For FePdPb4 (I422), we searched for the share of Pb replaced by Sn yielding a density of states near the Fermi level of 0.756 states/eV per atom within 0.009 states/eV per atom, with each run calculated at the PBEsol level in the unnamed plane-wave code. Runs can be carried out only at 0, 25, 50, 75 and 100 %, with no intermediate settings.

A first calculation at 25 % gives a value of 0.725 states/eV per atom. This is too low, and since a single run does not show which direction to take, a second run was made at 0 %, giving 0.756 states/eV per atom. This agrees with the target of 0.756 states/eV per atom within the tolerance, and the search therefore ends here.